We looked among 13 crystals of space group Imm2 for one whose minimum direct gap came to 0.7 eV, within 0.1 eV, calculating one candidate after another with r2SCAN in GPAW 26.7.0. For each candidate, the formation energy was known from previous calculations. These values are collected in the following table.

| candidate | formation energy (eV/atom) |
|---|---|
| Al2B3Sb5 | 0.2006 |
| GaB2Sb2As | 0.0955 |
| Si3Ge2O10 | -2.3874 |
| Zr2SiGeO8 | -2.8638 |
| Si5Ge | 0.0083 |
| ZrSi2Ge2C | 0.0476 |
| Zn2Hg3Te4Se | -0.3683 |
| MgSc2SnO6 | -2.9014 |
| Cd3Se2S | -0.7740 |
| BaSrSn2S6 | -1.2082 |
| Cd3Te2Se | -0.6201 |
| YAlInN3 | -0.9107 |
| YScAlN3 | -1.6391 |

For crystals of space group Imm2, earlier results suggested that a higher formation energy usually meant a smaller minimum direct gap, so the search followed that lead.

The search began with Al2B3Sb5, which gave 0.3 eV. That was too low, so the next candidate had a lower formation energy: ZrSi2Ge2C, with 0.0476 eV/atom. It gave 0.5 eV. Too low, and the search moved to a lower formation energy, choosing Si5Ge (0.0083 eV/atom), which gave 1.3 eV. That was where the search stopped. Both the earlier results and the guiding rule pointed to a formation energy between 0.0083 eV/atom and 0.0476 eV/atom, but none of the remaining candidates sat in that window. ZrSi2Ge2C had come closest, at 0.5 eV.